This entry determines, by PBEsol calculations in FLEUR, the pressure at which RuAs2 (Pnnm) attains a minimum direct gap of 0.81 eV within 0.01 eV. Only the settings 0, 4, 8 and 16 GPa are open to calculation.

The run at 16 GPa comes first and gives 0.90 eV. The first run used a setting at one end of the available range, and its result was too high. Only the settings on one side of it are left, so I run 4 GPa next. It gives 0.83 eV.

The linear estimate through the last two points is 0.6 GPa. Taking the nearest available setting, 0 GPa, I obtain 0.80 eV. The result falls inside the tolerance, and I stop the search at this point.